The task is to find the biaxial strain in the (0001) plane that brings the mean nearest-neighbour distance of Ga5InN6 (P3m1) to 1.9589 Å within 0.0010 Å. To this end, calculations were performed with PBEsol in VASP 6.6.1. Calculations can be carried out only at the following settings: -1.5, 0, +1.5 and +3 %.

The initial run was made at +3 % and produced 1.9671 Å. It is established that stretching a crystal usually moves its atoms apart. Given that the value so far is too high, the next setting to examine is 0 %, and its result is 1.9563 Å. The target is bracketed by the runs at 0 % and +3 %. An intermediate setting, +1.5 %, gives 1.9621 Å. Although the target of 1.9589 Å lies between the results of the neighbouring settings 0 % and +1.5 %, neither result is within the tolerance, and the search concludes here. The closest is 0 %, with 1.9563 Å. A linear estimate between the two results puts the target near +0.7 %.